The question is which of these 13 crystals of space group P3m1 that contain arsenic has a lattice thermal conductivity at 300 K of 44.9 W/(m K), within 2.0 W/(m K). The lattice thermal conductivity at 300 K is calculated with PBEsol in VASP 6.6.1, one candidate at a time.

The mean atomic mass is already known for every candidate and is listed below.

```
candidate	mean atomic mass (u)
Al6SbAs3P2	47.53
Al2InAs2P	58.27
Al3As2P	43.63
Ga3SbAsP	72.80
B3SbAsP	43.35
Al2In2AsP3	56.43
Al2BAsP2	33.61
In3SbAsP	95.35
Ga3InSb2As2	89.67
AlBAs2	46.91
GaB2As3	52.68
Al2Ga2AsP3	45.16
Al3SbAsP	51.43
```

In earlier results for crystals of space group P3m1 that contain arsenic, the mean atomic mass and the lattice thermal conductivity at 300 K mostly move in opposite directions. A higher mean atomic mass therefore points to a lower lattice thermal conductivity at 300 K, and that guides the choice.

For In3SbAsP, the first candidate, the result is 9.5 W/(m K). Too low. The next candidate is Ga3SbAsP, whose mean atomic mass is lower at 72.80 u, and it gives 18.5 W/(m K). The last result lies below the target. Going to a lower mean atomic mass, the choice is Al2InAs2P with 58.27 u, giving 17.3 W/(m K). The value for Al2InAs2P went away from the target despite its mean atomic mass, so that property alone does not settle it. The search goes on from here. To bring the value up, the next candidate has a lower mean atomic mass: Al3As2P (43.63 u). The result is 47.8 W/(m K). From the last two results, the linear estimate is a mean atomic mass of about 45.02 u. Among those left, Al2Ga2AsP3 is nearest with 45.16 u. It gives 45.2 W/(m K). That result is within the tolerance of the target, so this is the crystal the search was after.